To find at which thickness of a film with (100) faces the density of states near the Fermi level of CoNiSi2 (Pmn2_1) comes to 0.507 states/eV per atom, within 0.007 states/eV per atom, we ran calculations with PBEsol in VASP. Runs are possible at 4.7, 6.3, 7.8 and 9.4 Å and at no other setting.

At 4.7 Å, the first calculation gives 0.567 states/eV per atom. The starting setting sat at the edge of what is available, and the value it produced is too high. That leaves only settings on one side. Running 6.3 Å next gives 0.508 states/eV per atom. That is within the accepted range of the target, so the search finishes here.